Candidates are taken from 11 crystals of space group R-3 that contain oxygen and calculated one by one with VASP 6.6.1 at the PBEsol level, until one has a density within 0.10 g/cm³ of 5.19 g/cm³.

The following table lists the known mean atomic mass of each candidate.

```
candidate  mean atomic mass (u)
CoNiO3                     33.1
CuAsC2O6                   25.8
CaSc2FeO6                  28.2
CaLa2FeO6                  47.0
LaMg2SbO6                  40.5
La4Hf3O12                  67.5
Li8CrO6                    13.6
CaY2FeO6                   37.0
Mg3TeO6                    29.7
SnPbO3                     74.8
BaSbO3                     61.4
```

The choice of the next candidate follows a trend seen in earlier results for crystals of space group R-3 that contain oxygen: a higher mean atomic mass mostly comes with a higher density.

SnPbO3 is calculated first. Result: 7.54 g/cm³. This is too high, so a crystal with a lower mean atomic mass is next: CaLa2FeO6, with 47.0 u. It gives 6.18 g/cm³. Linear estimate from the last two results: mean atomic mass ≈ 26.8 u. Nearest remaining candidate: CuAsC2O6 (25.8 u), result 4.21 g/cm³. Fitting a straight line to the last two points gives a mean atomic mass of about 36.3 u. CaY2FeO6, at 37.0 u, is the nearest match left. It yields 5.06 g/cm³. A straight line through the last two results puts the target at a mean atomic mass of about 38.7 u. Of the candidates left, LaMg2SbO6 comes nearest, at 40.5 u, and it gives 5.22 g/cm³. This is the crystal being searched for, and the search ends.